At what biaxial strain in its plane does BiSbTe3 (single layer) reach an electron affinity of 4.52 eV, within 0.04 eV? I addressed this with a series of LDA calculations in VASP. Calculations can be carried out only at the following settings: 0, +1.5, +3 and +6 %.

I started the search at +1.5 %, which gave 4.77 eV. The result is too high, but one point cannot show the direction of change, so I added a run at +3 %. This gave 4.99 eV. From a linear estimate through the last two points, the target should lie at roughly −0.2 %. I chose 0 % as the nearest available setting, which gave 4.53 eV. With this value inside the tolerance, I stopped the search after three runs in total.